Searching crystals that contain selenium for a given longitudinal speed of sound

Among 11 crystals that contain selenium, I searched for a longitudinal speed of sound of 4.07 km/s within 0.09 km/s, running PBEsol in VASP for one candidate at a time.

Known volumes per atom from earlier calculations, per candidate:

```
candidate           volume per atom (Å³)
Tl2Bi2Te3Se (Cm)                    32.4
CoSe2 (Pnnm)                        16.4
Sc2CdSe4 (I-4)                      28.6
HfSe (NiAs type)                    18.6
Cd4Se3S (P-4m2)                     27.3
Be4Te3Se (P-4m2)                    20.8
In2CdSe4 (I-4)                      28.2
Zn5TeSeS3 (R3m)                     21.5
Zn2CdTe2Se (I-4m2)                  27.9
Zn5Te4Se (I-4)                      26.8
ZnGaAgSe3 (Cm)                      23.7
```

Earlier results for crystals that contain selenium show that those with a larger volume per atom mostly have a lower longitudinal speed of sound. That guides the choice here.

Starting with Be4Te3Se, the longitudinal speed of sound comes out as 4.94 km/s.

Too high, so next a crystal with a larger volume per atom: Zn5Te4Se (26.8 Å³), which gives 3.90 km/s.

Since the value is too low, a smaller volume per atom is needed. ZnGaAgSe3, with 23.7 Å³, gives 4.01 km/s.

This crystal meets the target within the tolerance. Total: three runs.